Tuning the density of SiSnSe4 (C2) by biaxial strain in the (010) plane

We ask at which biaxial strain in the (010) plane the density of SiSnSe4 (C2) reaches 4.454 g/cm³, within 0.010 g/cm³. PBEsol calculations in VASP answer this. Calculations are available only at -4.5, -3, -1.5 and 0 %.

Run one uses 0 % and gives 4.191 g/cm³. So far the value is too low. The next setting is −1.5 %, chosen because stretching a crystal usually lowers its density. It gives 4.273 g/cm³.

A straight line through the last two runs reaches the target at about −4.8 %. The nearest available setting is −4.5 %. It gives 4.448 g/cm³. This value is close enough to 4.454 g/cm³. The search is complete after three runs.

The runs are summarized below in the order performed.

```
strain (%)  density (g/cm³)
0                     4.191
−1.5                  4.273
−4.5                  4.448
```